Identifying which of the crystals that contain niobium meets a set minimum direct gap

This search looked for a crystal among 10 crystals that contain niobium whose minimum direct gap was 0.8 eV to within 0.1 eV. Each candidate was calculated separately with PBE in Quantum ESPRESSO. All structures used here had been relaxed beforehand with PBEsol.

The table below gives the known mean atomic mass of each candidate.

<table>
<tr><th>candidate</th><th>structure</th><th>mean atomic mass (u)</th></tr>
<tr><td>TaNbO5</td><td>Pm</td><td>50.6</td></tr>
<tr><td>Ba2ScNbO6</td><td>Pmm2</td><td>50.9</td></tr>
<tr><td>YNbO4</td><td>P2/c</td><td>41.0</td></tr>
<tr><td>Na2TaNbO6</td><td>R3</td><td>41.6</td></tr>
<tr><td>NbInO4</td><td>C2/m</td><td>45.3</td></tr>
<tr><td>RbKNb2O6</td><td>Amm2</td><td>40.6</td></tr>
<tr><td>K2NbBiO6</td><td>R3</td><td>47.6</td></tr>
<tr><td>KNbO3</td><td>P4mm</td><td>36.0</td></tr>
<tr><td>RbNbO3</td><td>Amm2</td><td>45.3</td></tr>
<tr><td>TaNbN2</td><td>Pc</td><td>75.5</td></tr>
</table>

Earlier results for crystals that contain niobium showed that those with a higher mean atomic mass mostly had a smaller minimum direct gap. This guided the choice of candidates. The first candidate was TaNbO5, with a minimum direct gap of 2.5 eV. The value was too high. The search moved to a higher mean atomic mass with TaNbN2 (75.5 u), which gave 0.8 eV. TaNbN2 reached the target of 0.8 eV with a result of 0.8 eV.